For Mo2TeS3 (single layer), the share of S replaced by Se is changed until the mean nearest-neighbour distance is 2.48 Å, within 0.01 Å. All runs are done with LDA in VASP 6.6.1. Only the values 0, 16.7, 66.7, 83.3 and 100 % can be sampled in the calculations.

The search begins at 16.7 %, which gives 2.44 Å. Too low so far. To find the direction, a second run is made at 66.7 %, giving 2.48 Å. The value is within the tolerance. No further runs are needed. The search took two runs.